Finding the number of layers that gives LiHO (P4/nmm) the wanted minimum direct gap

Using PBE in CP2K 2026.2, I search for the number of layers at which the minimum direct gap of LiHO (P4/nmm) equals 4.169 eV, within 0.004 eV. The crystal structures used here had already been relaxed with r2SCAN+D3(BJ). The settings at which I am able to carry out runs are 1, 2, 3 and 5 layers.

I start with a run at 3 layers and obtain 4.180 eV.
Since the result lies above the target and one run says nothing about the direction, I add a run at 1 layer, which gives 4.282 eV.
The value moved away from the target. Going the other way, to 5 layers, I get 4.170 eV.
This result lies within the tolerance of the target value, so no further run is needed.

To close, I list the runs described above in the table below, kept in the order in which I ran them.

\begin{tabular}{lr}
\hline
layers & minimum direct gap (eV) \\
\hline
3 & 4.180 \\
1 & 4.282 \\
5 & 4.170 \\
\hline
\end{tabular}